This search looks for the strain along [110] under uniaxial stress that brings the volume per atom of BP (zinc blende) to 11.69 Å³, to within 0.01 Å³, using CHGNet 0.3.0 in the chgnet package. Because runs can only be performed at -3, -2, -1 and 0 %, the question comes down to choosing among these settings.

A first calculation at −3 % yields 11.62 Å³.

It is known that stretching a crystal usually gives it more volume. Since the value found so far is too low, the search shifts accordingly to −2 %, where the result is 11.65 Å³.

A linear estimate from the last two runs points to roughly −0.7 %, so the next run uses the nearest available setting, −1 %, and yields 11.69 Å³.

The result sits close enough to the target to count as a hit, and the search finishes after three runs.